**Searching over thickness of a film with (11-20) faces for a target surface energy in GeTe (R3m)**

Our question: at what thickness of a film with (11-20) faces does the surface energy of GeTe (R3m) reach 0.42 J/m², within 0.01 J/m²? We answer it with LDA calculations in SIESTA. The answer must come from the settings we can actually run. Those are 4.2, 8.4, 12.7 and 16.9 Å, and only those.

We start at 16.9 Å. The result is 0.45 J/m².

We started at the extreme setting. The value was too high. So we can only move in one direction, and 8.4 Å comes next. It gives 0.42 J/m².

That is within the tolerance, so the search ends.